## Finding the biaxial strain in the (110) plane that gives KCl (rock salt) a chosen density

Aim of this experiment: find the biaxial strain in the (110) plane that brings the density of KCl (rock salt) to 1.950 g/cm³ (tolerance 0.005 g/cm³). Method: r2SCAN, as implemented in the unnamed code. In this protocol, the allowed settings are fixed to -2, -1, 0, +1 and +2 %. Intermediate settings cannot be run.

The starting point is 0 %, with a result of 1.987 g/cm³.

Known from physics: stretching a crystal usually lowers its density. With the current value too high, the search moves to +1 % and obtains 1.963 g/cm³.

A straight line through the last two runs reaches the target at about +1.5 %. The nearest available setting is +2 %, which gives 1.939 g/cm³.

No available setting meets the tolerance. The target of 1.950 g/cm³ falls between the results for the neighbouring settings +1 % and +2 %, yet both miss it by too much. Closest is +2 %, which gave 1.939 g/cm³. Interpolating linearly between the two results, the target would be reached at about +1.5 %.